**Which pressure yields the wanted volume per atom for La4InSi4Sn (P4/m)**

The volume per atom of La4InSi4Sn (P4/m) should come to 24.5 Å³, within 0.1 Å³. The pressure that achieves this is sought with r2SCAN in the unnamed code. Runs are possible only at 0, 1.5, 3, 4.5 and 6 GPa.

At 0 GPa, the first result is 25.6 Å³.

Because pressure lowers the volume per atom, a value that is too high calls for a move toward 3 GPa. There the result is 24.5 Å³. That is within the tolerance of the target, so the search ends.